Screening sheets that contain tellurium for a given ionisation energy

The aim is to find, among 12 sheets that contain tellurium, one with an ionisation energy of 5.43 eV, to within 0.03 eV. Candidates are calculated one after another with r2SCAN+rVV10, using VASP. Structural relaxation was done first, with r2SCAN+D3(BJ), and the calculations here were run on the resulting structures. From previous calculations, the band gaps of the candidates are:

| candidate | form | band gap (eV) |
|---|---|---|
| Al2GaTe3 | single layer | 1.992 |
| In2TeSe | 2 layers | 1.316 |
| Hf2TeSe2S | 2 layers | 0.338 |
| Bi2Te2S | turned 180°, Te over S | 0.919 |
| TiGeTe6 | 2 layers | 0.501 |
| Bi2Te3 | 3 layers | 0.792 |
| InTeI | single layer | 1.650 |
| BiSb3Te2Se4 | single layer | 1.116 |
| HfTeSe | single layer | 0.224 |
| ThTe2I2 | 3 layers | 1.224 |
| Ga2In4TeSe5 | single layer | 1.501 |
| CrGeTe3 | single layer | 0.682 |

Among sheets that contain tellurium, a larger band gap has mostly gone with a higher ionisation energy in earlier results. The search uses this to pick candidates.

We start with TiGeTe6. Its ionisation energy comes out as 4.92 eV.

The value falls short, so the next choice is In2TeSe, with a larger band gap of 1.316 eV. It comes out at 5.56 eV.

A linear estimate through the last two points gives a band gap of about 1.150 eV. The remaining crystal closest to that is BiSb3Te2Se4, at 1.116 eV. It comes out at 5.77 eV.

Contrary to the rule of thumb, BiSb3Te2Se4 lands further from the target. The band gap is clearly not all that counts. We continue. Since the value lies above the target, we take Bi2Te3, whose band gap is smaller at 0.792 eV. Its result is 5.23 eV.

Through the last two results a straight line suggests a band gap near 0.912 eV. Bi2Te2S, at 0.919 eV, is the nearest of the remaining candidates and gives 5.44 eV.

That matches the target 5.43 eV within the tolerance, and the search ends after five runs.